Which of 13 crystals that contain hafnium has a formation energy of −2.890 eV/atom, within 0.100 eV/atom? We calculate the formation energy with PBE in Quantum ESPRESSO, one candidate at a time.

The table below lists the mean atomic mass of each candidate, which is already known.

| candidate | structure | mean atomic mass (u) |
|---|---|---|
| HfMo2Si2 | I4/mmm | 85.31 |
| HfTiN | P-42_1m | 80.12 |
| SrHfAl6O12 | C2 | 31.00 |
| Hf2CN | P2/m | 95.75 |
| ZrHf2Pb3O9 | Pm | 80.92 |
| ZrHfTi2Se8 | Pm | 83.10 |
| Sc2ZrHfO7 | Cmc2_1 | 42.87 |
| HfMoSi | half-Heusler | 100.84 |
| HfO2 | I4_1/amd | 70.16 |
| Hf3TaN4 | R-3m | 96.56 |
| ZrHf2SiO8 | P2 | 50.36 |
| Hf3CN2 | Immm | 95.92 |
| BaSrHfTiO6 | Pmm2 | 54.73 |

When choosing among crystals that contain hafnium, it helps that a higher mean atomic mass has mostly gone with a higher formation energy in earlier results for such crystals. We let this guide the search.

1. Starting with HfMo2Si2, we find a formation energy of −0.298 eV/atom.
2. The value lies above the target, so we turn to SrHfAl6O12, whose mean atomic mass of 31.00 u is lower. It comes out at −2.928 eV/atom.

This crystal matches the target of −2.890 eV/atom, so the search ends after two runs.